For Ba2LaTaO6 (R-3), which biaxial strain in the (0001) plane brings the mean nearest-neighbour distance to 2.174 Å? We accept a result within 0.001 Å. Calculations are done with r2SCAN, using the unnamed plane-wave code. The setting is limited to a fixed set. It can take -3, -2, -1 and 0 %, and nothing in between.

First run: 0 %. Result: 2.184 Å. So far the value is too high. Physics helps here: stretching a crystal usually moves its atoms apart. The next run therefore uses -2 % and gives 2.167 Å. The last two runs define a straight line. It meets the target at roughly -1.2 %. At -1 %, the nearest setting, we get 2.175 Å. That is close enough to 2.174 Å. We stop here.